Runs with PBEsol in the unnamed plane-wave code are used to pin down the strain along [1-100] under uniaxial stress at which the mean nearest-neighbour distance of TiB2 (P6/mmm) equals 1.952 Å, to within 0.001 Å. For reference, the available settings are -2.4, -1.2, 0, +1.2 and +2.4 %, and no others.

At 0 % the calculation returns 1.948 Å. +2.4 % was chosen next because stretching a crystal usually moves its atoms apart and the last value was too low. It comes out at 1.955 Å.

The last two runs, joined by a straight line, point to roughly +1.4 %. Running at +1.2 %, the nearest available, gives 1.952 Å. Inside the tolerance, so no further runs are needed. Three runs in all.